The aim is to find the pressure at which the minimum direct gap of NaLiB2O4 (I-4) reaches 6.80 eV, to within 0.02 eV. This is answered with PBE calculations in ABINIT 10.8.3. Runs may be carried out at 0, 1.5, 3, 4.5 and 6 GPa, and at no other settings.

The first run, at 3 GPa, gives 7.00 eV. Too high so far. A second run, needed to establish the direction, is made at 1.5 GPa and returns 6.89 eV. Fitting a straight line to the last two results puts the target at roughly 0.3 GPa. The closest setting that can be used is 0 GPa, and it gives 6.79 eV. The search therefore stops at 0 GPa, where the value of 6.79 eV meets the target of 6.80 eV. In all, three runs were needed.